The question is which of 15 crystals that contain magnesium has a band gap of 1.3 eV, within 0.3 eV. The band gap is calculated for one candidate at a time with G0W0@PBE in VASP. All structures had been relaxed beforehand, with PBE. The mean atomic mass is already known for each candidate and is listed below.

```
candidate   structure  mean atomic mass (u)
MgGeN2            R3m                  31.2
MgCd2Te2Se       P3m1                  97.2
MgZnO2           C2/m                  30.4
MgF2             Imma                  20.8
Mg2PI            P3m1                  51.6
Mg4SiGe          R-3m                  33.0
SrMgS2           R-3m                  44.0
MgS2             R-3m                  29.5
MgTe           P6_422                  76.0
MgTiO3           P4mm                  24.0
BaMgTi2O6        Pmm2                  35.3
Mg2PBr           P3m1                  39.9
Mg4TeSeS2        P3m1                  46.0
MgSiO3            R32                  20.1
MgH4Cl2O2        C2/m                  14.6
```

Among crystals that contain magnesium, a higher mean atomic mass has mostly been found together with a smaller band gap in earlier results. The choice of the next candidate was guided by this.

A first calculation for MgS2 yields 2.3 eV. Too high a value is found, so the search moves to a higher mean atomic mass. For BaMgTi2O6, with 35.3 u, 4.7 eV is obtained. The rule of thumb is not followed by BaMgTi2O6, whose result lies further from the target. Other factors than the mean atomic mass must play a part, and the search is continued. Since the value is too high, a higher mean atomic mass is looked for. Mg2PI (51.6 u) is chosen and gives 3.0 eV. Following a straight line through the last two results, a mean atomic mass of about 67.9 u should fit. MgTe, with 76.0 u, is the nearest remaining and gives 2.6 eV. With the result above the target, MgCd2Te2Se is calculated next, as its mean atomic mass of 97.2 u is higher. This yields 1.1 eV. This crystal is therefore the one that was sought, and the search ends after five runs.